I search 10 crystals of three elements for a shear modulus of 109 GPa, within 2 GPa, calculating each candidate in turn with PET-OMat-S in UPET.

From earlier calculations I already have the mean nearest-neighbour distance for every candidate:

| candidate | mean nearest-neighbour distance (Å) |
|---|---|
| MgZn3Se4 (Pm-3m) | 2.71 |
| Co2AgSn (Heusler) | 2.66 |
| CuPTe2 (R-3m) | 2.79 |
| SnPb4Se5 (I4/mmm) | 3.07 |
| Pd8Si7Ge (Pm) | 2.46 |
| TaNbV (Imma) | 2.75 |
| Ti2AlGa (Pmmm) | 2.81 |
| GaNi5Hg4 (P4/m) | 2.59 |
| IrMoSi (half-Heusler) | 2.54 |
| Si2PbC3 (I-4m2) | 1.97 |

Earlier results for crystals of three elements show that those with a larger mean nearest-neighbour distance mostly have a smaller value of shear modulus. I use this to choose the next candidate.

I start with TaNbV, which gives 44 GPa. Too low, so I move to a smaller mean nearest-neighbour distance and pick Si2PbC3 (1.97 Å). The result is 108 GPa. The result lies within the tolerance, so this crystal is the one sought.